Among 11 crystals of space group C2/c, one with a formation energy of -0.3583 eV/atom is sought. The tolerance is 0.0800 eV/atom. Calculations run one by one with CP2K and PBE.

The mean nearest-neighbour distance of every candidate is known from earlier calculations. It is listed below.

| candidate | mean nearest-neighbour distance (Å) |
|---|---|
| LiTaGeO5 | 1.84 |
| PtP2 | 2.27 |
| AlCuSi2O6 | 1.67 |
| NiP2 | 2.21 |
| Li2ZrO3 | 2.09 |
| BaNaCuO2 | 2.09 |
| BiVO4 | 1.91 |
| PdP2 | 2.27 |
| PtAs2 | 2.46 |
| LiVO3 | 1.76 |
| ScAuO3 | 2.04 |

Earlier results for crystals of space group C2/c show a trend. Those with a larger mean nearest-neighbour distance mostly have a higher formation energy. This guides the choice of candidate.

1. For PdP2, the first candidate, the formation energy is -0.4433 eV/atom.
2. The result falls short. Next comes PtAs2, with a larger mean nearest-neighbour distance of 2.46 Å. The calculation gives -0.3025 eV/atom.

This crystal is the one that was looked for.